The question is at what share of Zn replaced by Mg the band gap of Zn4TeSe3 (Cm) equals 1.04 eV, give or take 0.06 eV. Each run is a PBE calculation in GPAW. The crystal structures were relaxed beforehand with LDA. The available settings are 0, 37.5, 62.5, 75 and 100 %, and no others.

The first run, at 62.5 %, gives 1.77 eV. That is too high. One run alone does not tell which way to go, so the next is at 75 %. It gives 1.89 eV. That step went the wrong way, so the next run is on the other side, at 37.5 %. It gives 1.39 eV. The last two runs, joined by a straight line, point to about 11 %. So the next run is at 0 %, the nearest setting available, and it gives 1.04 eV. Good enough. The search is finished.